**Which biaxial strain in the (001) plane gives Al2SiGeO7 (Cm) the wanted density**

At which biaxial strain in the (001) plane does the density of Al2SiGeO7 (Cm) reach 3.99 g/cm³, within 0.01 g/cm³? We answer this with rigid-ion Morse calculations in LAMMPS. The search is limited to the settings -2.25, -1.5, -0.75 and 0 %.

A first run at -2.25 % returns 4.02 g/cm³.

The current result is too high, and stretching a crystal usually lowers its density. The next run therefore uses -1.5 % and yields 3.99 g/cm³. The result matches the target of 3.99 g/cm³ within the tolerance, and the search stops after two runs.